Searching crystals of space group P3m1 that contain tellurium for a target volume per atom

The task is to find, among 13 crystals of space group P3m1 that contain tellurium, one with a volume per atom of 35.6 Å³ (within 0.4 Å³). Candidates are calculated one by one using PET-OMAD-S in UPET. The mean atomic mass of every candidate is already known and listed below.

| candidate | mean atomic mass (u) |
|---|---|
| Zn3Cd3TeS5 | 68.44 |
| Zn2CdTeS2 | 72.48 |
| Be5CdTe3S3 | 53.04 |
| Pd4Te5Se3 | 108.38 |
| Cd2HgTe2Se | 126.60 |
| Zn4TeSe2S | 72.39 |
| SnTeSe | 108.43 |
| BeCdTeSe | 82.00 |
| Cd8Te3SeS4 | 93.08 |
| LiAlTe2 | 72.28 |
| ZnCd2Te2Se | 104.06 |
| Zn3HgTe2Se2 | 101.23 |
| AuBiTe2 | 165.29 |

Earlier results for crystals of space group P3m1 that contain tellurium show that those with a higher mean atomic mass mostly have a larger volume per atom. We use this to choose the next candidate.

1. First up is LiAlTe2, with a volume per atom of 26.0 Å³.
2. Since the result is too low, we turn to Cd2HgTe2Se, which has a higher mean atomic mass (126.60 u). It gives 32.3 Å³.
3. Drawing a straight line through the last two results, the target should lie near a mean atomic mass of 155.05 u. The closest remaining candidate is AuBiTe2 (165.29 u), which gave 35.8 Å³.

Found it after three runs. The search ends.